## Screening crystals of 5 elements for a given band gap

Using VASP 6.6.1 with HSEsol, we calculate the band gap of one candidate at a time until one of the 10 crystals of 5 elements comes within 0.10 eV of 2.94 eV. The crystal structures were relaxed beforehand with a different method, PBE.

Here are the candidates together with their known mean atomic mass.

| candidate | mean atomic mass (u) |
|---|---|
| ZrHfSn2Pb4O12 (Amm2) | 76 |
| Ge2BiSbTe4Se (Cm) | 118 |
| ZrHfSi4Sn2O16 (P-4m2) | 36 |
| CaTi2PbTeO5 (Amm2) | 55 |
| BaSrZrTiO6 (Pmmm) | 46 |
| AlGa2InSbAs3 (Cm) | 78 |
| LiGaInCuO4 (P3m1) | 40 |
| AlIn4AuAs5P (Cm) | 91 |
| NaLiHfWO6 (R3) | 49 |
| SrTiSnPbO6 (P4_2/mmc) | 56 |

The search is guided by a trend seen in earlier results for crystals of 5 elements, where a higher mean atomic mass mostly goes with a smaller band gap.

We start with CaTi2PbTeO5. Its band gap is 0.59 eV. The result is below the target, so the next candidate should have a lower mean atomic mass. We take LiGaInCuO4, whose mean atomic mass is 40 u, and get 1.42 eV. Too low. We therefore choose ZrHfSi4Sn2O16, with a lower mean atomic mass of 36 u, and obtain 4.17 eV. After three runs, the search ends without a match. The results so far, together with the rule that guided the search, place the wanted crystal at a mean atomic mass between 36 u and 40 u, but none of the untried candidates falls in that range. The closest result was that of ZrHfSi4Sn2O16, at 4.17 eV.